## Target volume per atom for Sr2TiNbO6 (P4/mmm): a search over strain along [110] under uniaxial stress

Using GPAW with PBEsol, the search determines the strain along [110] under uniaxial stress at which the volume per atom of Sr2TiNbO6 (P4/mmm) equals 12.421 Å³, within a tolerance of 0.007 Å³. Calculations are limited to a fixed set of settings, namely 0, +0.8, +1.6 and +2.4 %.

The first run, at +0.8 %, gives 12.460 Å³.

It is known that stretching a crystal usually gives it more volume. With the value so far too high, the workflow continues on the side this indicates and calculates 0 %, which yields 12.417 Å³.

The value is close enough to the target, and the workflow ends the search at this point.